### Selecting from crystals of space group P-4m2 that contain arsenic by band gap

We search 10 crystals of space group P-4m2 that contain arsenic for a band gap of 0.49 eV within 0.04 eV, calculating each candidate separately with LDA in FLEUR. The calculations start from structures already relaxed with PBEsol. Each candidate comes with a known mean atomic mass, listed below.

| candidate | mean atomic mass (u) |
|---|---|
| AlInAs2 | 72.9 |
| Li2Mg2BiAs | 57.7 |
| Ga2AsP | 61.3 |
| In2AsN | 79.6 |
| Al2AsP | 40.0 |
| GaIn3As4 | 89.2 |
| Na2MgZnAs2 | 47.6 |
| In2SbAs | 106.6 |
| Ga2SbAs | 84.0 |
| Li2Zn2AsP | 41.8 |

Earlier results for crystals of space group P-4m2 that contain arsenic show that those with a higher mean atomic mass mostly have a smaller band gap. This guides the choice among the candidates.

For Ga2AsP, the first candidate, the calculation yields 0.90 eV.

To bring the value down, the next candidate is Ga2SbAs, with a higher mean atomic mass of 84.0 u. It gives 0.00 eV.

A linear estimate through the last two results gives a mean atomic mass of about 71.6 u for the target. AlInAs2, at 72.9 u, comes closest among those left and yields 0.50 eV.

The answer is AlInAs2, which gives 0.50 eV and so meets the target.